Dependence of the volume per atom of ScAl3 (Cu3Au type) on pressure

The question is at which pressure the volume per atom of ScAl3 (Cu3Au type) reaches 16.27 Å³, within 0.09 Å³. Calculations with PBE+D2 in Quantum ESPRESSO answer it. Calculations are available only at 0, 2.5, 5 and 10 GPa, so the answer must be chosen from these settings.

The search begins at 0 GPa with a value of 17.22 Å³. It is known that pressure lowers the volume per atom. The present value is too high, so the search moves to 5 GPa and obtains 16.21 Å³. The target of 16.27 Å³ is thereby reached within the tolerance, after two runs in total. Interpolating between the calculated settings, 16.27 Å³ itself corresponds to roughly 4.70 GPa.